Tuning the band gap of AlGa3O6 (Cm) by share of Ga replaced by In

The aim is to find the share of Ga replaced by In at which the band gap of AlGa3O6 (Cm) reaches 3.99 eV, within 0.09 eV. This is determined by calculations with HSE06@PBE in GPAW. The structures used here had been relaxed previously with a separate method, PBEsol. The setting can take only the values 0, 33.3, 66.7 and 100 %, and no others are available for calculation.

Starting at 100 %, the calculation gives 2.65 eV. The value from the first run was too low, and that run already used an extreme setting. So the search can only go one way. 66.7 % comes next and gives 3.39 eV. A straight line through the last two runs reaches the target at about 40 %. The nearest available setting, 33.3 %, gives 3.98 eV. This result lies within the tolerance, and the search ended.